FeNi (P4/mmm): choosing the biaxial strain in the (110) plane to reach a target volume per atom

Using PBEsol in the unnamed plane-wave code, we look for the biaxial strain in the (110) plane at which the volume per atom of FeNi (P4/mmm) equals 10.824 Å³ to within 0.005 Å³. We can run the calculation at 0, +0.5, +1 and +1.5 %, and at no other setting.

The search begins at 0 %, with a result of 10.785 Å³. The result so far is too low, and stretching a crystal usually gives it more volume. On that basis the search continues with +0.5 %, which returns 10.821 Å³. Since this is within the tolerance, we stop here.